### Finding the pressure at which Au2S (Pn-3m) reaches a target lattice parameter a

We look for the pressure that brings the lattice parameter a of Au2S (Pn-3m) to 5.256 Å (tolerance 0.004 Å), calculating with r2SCAN in VASP 6.6.1. Only a fixed set of settings can be run here: 0, 1, 2 and 4 GPa.

Run one is at 4 GPa and yields 5.197 Å. We are too low at the moment. Since pressure usually shortens the lattice parameters, 2 GPa is the sensible next step. It comes out at 5.235 Å. Drawing a straight line through the last two results gives roughly 0.9 GPa. The nearest setting we can use is 1 GPa, and it gives 5.255 Å. This meets the target, and we stop.